## A target Fermi velocity among crystals that contain titanium

Calculations with AM05 in VASP are used to find which of 14 crystals that contain titanium has a Fermi velocity of 3.705 ×10⁵ m/s. Candidates are taken one by one, and a deviation of up to 0.200 ×10⁵ m/s is accepted. Previous calculations provide the volume per atom for all candidates:

```
candidate         volume per atom (Å³)
TiInCN (P4/mmm)                   11.5
TiP (rock salt)                   14.9
TiNbCN (P4/mmm)                   10.2
TiTaMo2 (P4mm)                    15.9
TiPtSi2 (Pmmm)                    13.8
TiN (rock salt)                    9.3
Ti2SiGe (Immm)                    14.8
TiAu (CsCl type)                  16.6
TiAlNiCu (F-43m)                  12.8
TiPd (R-3m)                       15.2
TiMo (R-3m)                       15.7
Ti2AlC (R-3m)                     13.7
ZrTiN2 (P4/mmm)                   10.7
TiAlNiRu (P4mm)                   13.1
```

Previous results for crystals that contain titanium suggest a link: a larger volume per atom mostly comes with a lower Fermi velocity. The choice of candidates follows this.

1. TiPd is calculated first. The result is 3.247 ×10⁵ m/s.
2. The value lies below the target, so the next candidate needs a smaller volume per atom. Ti2SiGe, with 14.8 Å³, gives 3.659 ×10⁵ m/s.

This is the crystal the search was aiming for.